At which thickness of a film with (11-20) faces does the mean nearest-neighbour distance of Al2InN3 (P3m1) come to 1.8841 Å, within 0.0010 Å? Calculations with r2SCAN, run in the unnamed plane-wave code, are used to answer this. Only the settings 4.9, 6.5, 8.1 and 9.8 Å can be used for runs.

At 6.5 Å, the first result is 1.8674 Å.

This lies below the target. For a second point, the run at 9.8 Å gives 1.8892 Å.

The results at 6.5 Å and 9.8 Å bracket the target. At 8.1 Å, in between, 1.8846 Å is obtained.

This result lies within the tolerance, so no further runs are needed. Total: three runs.

The table below lists the runs described above, in the sequence in which they were performed.

\begin{tabular}{lr}
\hline
thickness (Å) & mean nearest-neighbour distance (Å) \\
\hline
6.5 & 1.8674 \\
9.8 & 1.8892 \\
8.1 & 1.8846 \\
\hline
\end{tabular}